We want to find, among 9 crystals of two elements, a crystal whose minimum direct gap is 3.58 eV, allowing 0.20 eV. The minimum direct gap is calculated for one candidate after another with revPBE+D3(BJ) in CP2K 2026.2. Earlier calculations give the mean nearest-neighbour distance of each candidate, as listed below.

| candidate | mean nearest-neighbour distance (Å) |
|---|---|
| BN (wurtzite) | 1.554 |
| CeO2 (fluorite) | 2.359 |
| CdS (NiAs type) | 2.714 |
| MgO2 (R-3m) | 1.696 |
| Sn3N4 (Fd-3m) | 2.132 |
| Al2O3 (C2/m) | 1.785 |
| GaS (P6_3/mmc) | 2.335 |
| MgF2 (rutile) | 2.015 |
| CdS (zinc blende) | 2.531 |

Earlier results for crystals of two elements show that those with a larger mean nearest-neighbour distance mostly have a smaller minimum direct gap, and this guides the choice. First we calculate Sn3N4 and obtain 0.47 eV. The value falls short, so we go to MgO2, whose mean nearest-neighbour distance of 1.696 Å is smaller. We obtain 2.45 eV. We are below the target, so we move to a smaller mean nearest-neighbour distance and take BN (1.554 Å). The result is 8.36 eV. Let us take stock. The results so far, read together with the guiding rule, place the wanted mean nearest-neighbour distance between 1.554 Å and 1.696 Å, with 3.58 eV as the aim. No candidate we have not yet tried falls inside that window, so the search stops here. The nearest we came was 2.45 eV, for MgO2.